**Band gap of Mg2SiO4 (spinel) as a function of biaxial strain in the (001) plane**

The aim is to find the biaxial strain in the (001) plane at which Mg2SiO4 (spinel) has a band gap of 5.17 eV, within 0.01 eV. Method: PBEsol in GPAW. The available settings are -3, -2, -1 and 0 %, and no others can be run.

At 0 % the result is 4.88 eV. Starting at the extreme setting left a value that is too low. Every remaining setting lies on one side. The next run uses -2 % and gives 5.08 eV. By a straight line through the last two points, the target lies at about -2.9 %. -3 % is the nearest setting and gives 5.18 eV. This meets the target of 5.17 eV within the tolerance, and the search ends after three runs.